The question here is which strain along [0001] under uniaxial stress brings the density of NbMoN2 (P-6m2) to 8.585 g/cm³, within 0.005 g/cm³. We answer it with PET-OMat-S calculations in UPET. Results can be obtained for -1.6, -0.8, 0, +0.8 and +1.6 % and nothing in between.

We start at 0 % and get 8.601 g/cm³. The value so far is too high. Since stretching a crystal usually lowers its density, the next setting to try is +0.8 %, which gives 8.575 g/cm³. No setting hits the target. The target of 8.585 g/cm³ lies between the results for 0 % and +0.8 %, two neighbouring settings, yet neither comes within the tolerance. The closest is +0.8 %, at 8.575 g/cm³. A straight line between the two results would reach the target at about +0.49 %.